Arsenic-doped crystals that contain selenium: which one has the wanted maximum gap near the Fermi level

Which of 13 arsenic-doped crystals that contain selenium has a maximum gap near the Fermi level of 0.215 eV, within 0.040 eV? Candidates are calculated one at a time with r2SCAN+D3(BJ) using VASP.

Previously calculated values of the distance to the site's neighbours are shown below. Each row is one candidate.

```
candidate    crystal structure                      defect  mean distance to neighbours (Å)
WSeS                     P-3m1  As-doped, cell of 24 atoms                           2.5377
Sb4Te5Se                   R3m  As-doped, cell of 40 atoms                           2.7953
Sn4SeS7                   P3m1  As-doped, cell of 36 atoms                           2.6593
In2SeS                      Pm  As-doped, cell of 32 atoms                           2.5899
Ga4Se3S                     Pm  As-doped, cell of 32 atoms                           2.3929
Ga3InTe2Se2               P3m1  As-doped, cell of 32 atoms                           2.4572
In2TeSe                    R3m  As-doped, cell of 28 atoms                           2.6330
Zr3Se4S2                 P-3m1  As-doped, cell of 36 atoms                           2.6588
Ga2SeS                     R3m  As-doped, cell of 32 atoms                           2.3908
W2SeS3                      Cm  As-doped, cell of 36 atoms                           2.5278
Sb2Te2Se                   P-1  As-doped, cell of 30 atoms                           2.9390
WMoSe4                   P-6m2  As-doped, cell of 24 atoms                           2.5175
WMoSe2S2                  P3m1  As-doped, cell of 24 atoms                           2.5268
```

Earlier results for arsenic-doped crystals that contain selenium show a trend. Those with a larger distance to the site's neighbours mostly have a smaller maximum gap near the Fermi level. This trend guides the choice of candidates.

The search starts with As-doped WMoSe2S2. The result is 0.808 eV. The last result is too high. A larger distance to the site's neighbours should help, so As-doped Sb4Te5Se (2.7953 Å) is calculated. It gives 0.216 eV. This crystal reaches 0.215 eV within the tolerance. The search stops here.